The volume per atom of Ni2Pt (I4/mmm) depends on the strain along [110] under uniaxial stress. The aim is a value of 12.492 Å³, within 0.004 Å³. The runs use PET-OMat-S in UPET. Calculations are available only at -1.6, -0.8, 0, +0.8 and +1.6 %.

Run 1 is at 0 % and gives 12.530 Å³. A result that is too high calls for a change of setting. The change is chosen because stretching a crystal usually gives it more volume. -1.6 % is taken next. It yields 12.490 Å³. The target of 12.492 Å³ is reached within the tolerance. The search ends after two runs. The runs interpolate to about -1.520 % for a value of exactly 12.492 Å³.